The task is to pick, from 10 crystals of space group P3m1 that contain sulfur, a crystal whose band gap is 2.910 eV, within 0.080 eV. The band gap is computed with GLLB-SC in GPAW, one candidate after another. Before these calculations, the structures had been relaxed with a different method, PBE. Here is the mean atomic mass of every candidate, which is already available.

| candidate | mean atomic mass (u) |
|---|---|
| Be3HgS4 | 44.5 |
| MgCd2SeS2 | 65.4 |
| Zn2CdHg3S6 | 86.4 |
| Zn3TeSeS | 72.5 |
| Zn4Te2SeS | 78.5 |
| MgHg2SeS2 | 94.8 |
| MgCdTeS | 74.1 |
| MgZn2SeS2 | 49.7 |
| Ge2SnTeS2 | 75.9 |
| CaZnCdS3 | 52.3 |

For crystals of space group P3m1 that contain sulfur, earlier results show that those with a higher mean atomic mass mostly have a smaller band gap. That helps decide which candidate to try next.

For the first calculation I took MgHg2SeS2. The result is 0.829 eV.

Too low, so the next choice is CaZnCdS3, whose mean atomic mass is lower at 52.3 u. The result is 2.875 eV.

With this result the crystal counts as a match for 2.910 eV, and no further candidates need to be checked.